The task is to identify, among 10 crystals of space group I-4m2, a crystal whose mean nearest-neighbour distance equals 3.126 Å within 0.050 Å. Calculations are performed with MACE-MPA-0 in MACE for one candidate at a time. For every candidate the mean atomic mass is known in advance, and it is given in the table below.

```
candidate    mean atomic mass (u)
SrTaNiAs2                      95
NbAl2Co                        51
InGe                           94
Ge2SnPb2C                     115
PbSb                          164
Y2ScInN4                       49
SnBi2Te4                      150
LaCoAgGe2                      90
ZrNbGe2O8                      38
La2Ti3ZnO10                    40
```

For crystals of space group I-4m2, earlier results indicate that a higher mean atomic mass mostly comes with a larger mean nearest-neighbour distance, so the next candidate is picked accordingly. The calculation for Ge2SnPb2C, the first candidate, yields 2.517 Å. Since the result lies below the target, we turn to a crystal with a higher mean atomic mass, namely PbSb at 164 u. It gives 3.193 Å. From the last two results on a straight line, the target lies at about 159 u in mean atomic mass. The run on SnBi2Te4 (150 u) gives 3.125 Å. This lies within the tolerance around the target of 3.126 Å, so this crystal is the one sought, found after three runs.